# A target net spin moment per atom among crystals of space group R-3m

Among 8 crystals of space group R-3m, the task is to identify a crystal whose net spin moment per atom equals 1.373 μB within 0.070 μB. Each candidate in turn is calculated with AM05 in VASP 6.6.1. The crystal structures were not relaxed with the method used for the properties but, in a preceding step, with PBEsol. Earlier calculations give the density of states near the Fermi level for each candidate, as shown in the following table.

| candidate | DOS within 0.2 eV of the Fermi level (states/eV per atom) |
|---|---|
| Co3Ge2S2 | 0.686 |
| Fe2SbBr | 1.501 |
| Hf2VMn4W | 0.656 |
| MnFe3 | 1.207 |
| Fe2AsBr | 1.420 |
| Ti2VMn4W | 0.645 |
| FeCo | 1.286 |
| NaTiSe2 | 0.610 |

Earlier results suggest a useful rule for crystals of space group R-3m: where the density of states near the Fermi level is higher, the net spin moment per atom is mostly larger as well. The search followed this rule in choosing candidates.

The search begins with FeCo, for which the calculation gives 1.996 μB.

This is too high, so a crystal with a lower density of states near the Fermi level is tried next: MnFe3, whose density of states near the Fermi level is 1.207 states/eV per atom. It gives 1.815 μB.

With the result too high, Co3Ge2S2 is chosen next for its lower density of states near the Fermi level of 0.686 states/eV per atom. It gives 0.018 μB.

The search therefore ends here. Following the guiding rule and the values computed so far, a density of states near the Fermi level between 0.686 states/eV per atom and 1.207 states/eV per atom would be expected for the crystal sought, although no untried candidate falls between these two values. The nearest result, against a target of 1.373 μB, was 1.815 μB for MnFe3.